Adjusting the biaxial strain in the (0001) plane to bring LaCl3 (P6_3/m) to a target band gap

Aim: find the biaxial strain in the (0001) plane at which LaCl3 (P6_3/m) has a band gap of 5.69 eV (tolerance 0.01 eV). Method: HSE06, run in PySCF. The crystal structures used here come from relaxations done with PBE. The available settings are -2.4, -1.6, -0.8 and 0 %. No runs are possible between or beyond them.

First run at 0 %: 5.65 eV. A value below the target at the end of the range leaves only one direction open. The run with -1.6 % comes next and gives 5.77 eV.

Drawing a straight line through the last two points puts the target near -0.53 %. The closest setting on offer is -0.8 %. Result: 5.71 eV. Result: no setting found. -0.8 % and 0 % bracket the target of 5.69 eV but both miss it by more than the tolerance, and no setting lies between them. Best is -0.8 % (5.71 eV). Linear estimate for the target: about -0.53 %.